# Finding the biaxial strain in its plane at which MoSeS (single layer) reaches a set minimum direct gap

We look for the biaxial strain in its plane that brings the minimum direct gap of MoSeS (single layer) to 1.08 eV, within 0.03 eV, calculating each setting with r2SCAN in VASP 6.6.1. The settings available for the runs are 0, +1.5, +3 and +6 %, and no others.

The first run, at 0 %, gives 1.63 eV. The value from the first run, made at the extreme setting, is too high. With only one direction left, we take +3 % next. The result is 1.34 eV. Following a straight line through the two latest results, the target should lie near +5.7 %. The run at +6 %, the nearest setting, gives 1.07 eV. This meets the target of 1.08 eV within the tolerance. The search is complete.

The table below lists all runs described above, in the order in which they were made.

<table>
<tr><th>strain (%)</th><th>minimum direct gap (eV)</th></tr>
<tr><td>0</td><td>1.63</td></tr>
<tr><td>3</td><td>1.34</td></tr>
<tr><td>6</td><td>1.07</td></tr>
</table>